Sought: the pressure at which the volume per atom of TiAlCu2 (Heusler) reaches 13.1 Å³, within 0.1 Å³. This is answered by calculations with r2SCAN in GPAW 26.7.0. The available settings are limited to 0, 4, 8 and 16 GPa.

First, 0 GPa is tried, giving 13.4 Å³.

So far the result is too high. It is known that pressure lowers the volume per atom. The next setting was therefore 4 GPa, which gave 13.1 Å³. This is close enough to the target. The search was completed in two runs.